To find which of 10 crystals that contain silicon reaches a minimum direct gap of 4.277 eV within 0.100 eV, we ran LDA calculations in CP2K, one candidate at a time. Values of volume per atom for all candidates were available from earlier calculations:

```
candidate      structure  volume per atom (Å³)
TiNiSi      half-Heusler                 13.56
Si3Ge5SnPb            P1                 23.21
SiGe15              P3m1                 21.65
CaSiAs2            I-42d                 22.78
Mg2SiO4           I4/mmm                  8.99
Ge2SiN4            I-42d                 10.38
SiGe3                R3m                 21.19
Si7Sn              I-42m                 20.94
SiC3               P-4m2                  7.75
ScTiInSiO7            P1                 12.18
```

Among crystals that contain silicon, a larger volume per atom had mostly gone with a smaller minimum direct gap in earlier results, and we chose candidates accordingly.

We started with ScTiInSiO7, which gave 3.435 eV. The value was below the target. We moved to a smaller volume per atom and took Mg2SiO4 (8.99 Å³), which gave 4.337 eV. This crystal met 4.277 eV, which ended the search after two runs.